### Tuning the volume per atom of Co4Si3Ge (R3) by pressure

The aim is to find the pressure that brings the volume per atom of Co4Si3Ge (R3) to 11.10 Å³, to within 0.01 Å³. Calculations use PBE in VASP. The available settings are 0, 1.5, 3 and 4.5 GPa, and runs are limited to these.

Starting at 0 GPa, the calculation yields 11.26 Å³.

It is known that pressure lowers the volume per atom. As the current value is too high, the search moves to 3 GPa and obtains 11.10 Å³. This lies within the tolerance of the target, so the search ends after two runs.